Using G0W0@PBE in ABINIT 10.8.3, we search for the biaxial strain in the (001) plane at which the band gap of CsI (rock salt) equals 5.841 eV within 0.007 eV. All calculations start from structures relaxed beforehand with PBEsol. Keep in mind that runs exist for -3, -1.5, 0, +1.5 and +3 % only.

We start at 0 % and get 5.950 eV. That is too high. One run does not show which way to go, so the second run is at -1.5 %. It gives 5.971 eV. The direction was wrong. A run on the other side, at +3 %, gives 5.838 eV. The result is within the tolerance, and the search is finished after three runs. For exactly 5.841 eV, interpolating between the runs gives a setting of about +2.92 %.

The table below lists all the runs described above, in the order in which they were made.

```
strain (%)  band gap (eV)
0                   5.950
-1.5                5.971
3                   5.838
```